We calculate the density of ZrHfO4 (Pc) with PET-OMAD-S in UPET at several values of the biaxial strain in the (001) plane, and stop when it reaches 8.52 g/cm³ within 0.01 g/cm³. We restrict the search to -2.4, -1.6, -0.8 and 0 %, since the setup allows runs at these settings only.

At 0 %, the first calculation yields 8.35 g/cm³. The result so far is too low. Since stretching a crystal usually lowers its density, the search moves to −0.8 %, which gives 8.43 g/cm³. A straight line through the last two runs reaches the target at about −1.70 %. The nearest available setting is −1.6 %, and it gives 8.53 g/cm³. The search ends here: −1.6 % gives 8.53 g/cm³, which meets the target.